Determination of the biaxial strain in the (0001) plane at which ZnSnO3 (R-3) reaches a specified volume per atom

This entry records the search for the biaxial strain in the (0001) plane at which the volume per atom of ZnSnO3 (R-3) reaches 11.358 Å³, within 0.020 Å³. Each run is a rigid-ion Morse calculation performed in LAMMPS. Calculations are available only at the following settings: 0, +1, +2 and +3 %.

Starting at 0 %, the value obtained is 11.221 Å³. So far the result is too low. It is known that stretching a crystal usually gives it more volume. The search therefore moves to +1 %, which yields 11.371 Å³. The result is within the tolerance, so no further run is needed. In total, two runs were made.